The share of Ag replaced by Al at which the Debye temperature of Ag (fcc) equals 219.5 K within 9.0 K is sought. Calculations are carried out with EAM in LAMMPS. Calculations can be performed only at 0, 25, 50, 75 and 100 %.

Starting at 75 %, the first result is 317.8 K. As the value exceeds the target and the direction of change is not yet known, a further run at 25 % is carried out. It yields 245.8 K. The last two runs are joined by a straight line, which meets the target at roughly 7 %. A run at 0 %, the nearest available setting, yields 219.9 K. The search therefore ends, the target of 219.5 K having been reached within the tolerance after three runs.